The task is to pick out, from 9 crystals that contain silicon, a crystal whose effective hole mass is 1.275 mₑ within 0.050 mₑ. Each candidate is calculated in turn with PBEsol, using GPAW 26.7.0. For reference, these are the band gaps of the candidates, known from earlier calculations:

| candidate | band gap (eV) |
|---|---|
| SiGe3O8 (P2/m) | 2.1 |
| MgCdSi2As2P2 (P-4) | 1.3 |
| Na3AlSiSe (Ima2) | 0.7 |
| Si3C5 (P-43m) | 1.2 |
| ZnHgSiSe2S2 (C2) | 1.0 |
| ZrSi3O8 (C2/m) | 3.0 |
| HfSiSn2O8 (Cmm2) | 2.0 |
| TiSi2N4 (R3m) | 1.6 |
| YTaSi2O8 (I-4) | 3.4 |

For crystals that contain silicon, earlier results suggest that the band gap and the effective hole mass mostly rise together: a larger band gap tends to mean a larger effective hole mass. I chose the candidates with this in mind.

I started with ZnHgSiSe2S2, which gave 0.362 mₑ. That is too low, so the next candidate has a larger band gap: ZrSi3O8, with 3.0 eV. It gave 1.563 mₑ. Since the result is above the target, I moved to a smaller band gap and took SiGe3O8 (2.1 eV), which gave 1.281 mₑ. Since that is close enough to 1.275 mₑ, this crystal is the one the search was meant to find, and the search ends after three runs.